Among 13 crystals that contain aluminium, the search looks for a band gap of 2.25 eV, within 0.10 eV. Each candidate is calculated in turn with PBE in ABINIT 10.8.3. The geometries come from an earlier relaxation with PBEsol. The table gives the known mean atomic mass for every candidate.

| candidate | structure | mean atomic mass (u) |
|---|---|---|
| Zn2Al2O5 | P6_3/mmc | 29.41 |
| Al2HgS4 | I-4 | 54.68 |
| GaAlAs2 | P-4m2 | 61.64 |
| Al3Ga3As4P2 | Cm | 54.31 |
| TaAl2 | P6/mmm | 78.30 |
| GaAlP2 | Cm | 39.66 |
| Sc3Al2GaN6 | Cm | 28.55 |
| ScAl2InN4 | R3m | 33.72 |
| AlIn2Sb2As | P3m1 | 95.84 |
| AlPtMo6 | Pm-3 | 99.72 |
| TaAlO4 | P-4m2 | 45.32 |
| AlInO3 | R3c | 37.96 |
| Al4Rh3 | Cm | 59.52 |

Earlier results for crystals that contain aluminium show that those with a higher mean atomic mass mostly have a smaller band gap. This guides the choice here. The first candidate is AlPtMo6. Its band gap comes out at 0.00 eV. Too low. Next comes Al3Ga3As4P2, with a lower mean atomic mass of 54.31 u, giving 1.30 eV. To bring the value up, ScAl2InN4 follows, whose mean atomic mass of 33.72 u is lower. Result: 1.60 eV. That is too low, so a crystal with a lower mean atomic mass is next: Sc3Al2GaN6, at 28.55 u. It gives 2.61 eV. Joining the last two results by a straight line points to a mean atomic mass of about 30.39 u. Among the rest, Zn2Al2O5, at 29.41 u, is closest. Its result is 2.23 eV. Target met: Zn2Al2O5 gives 2.23 eV, after five runs.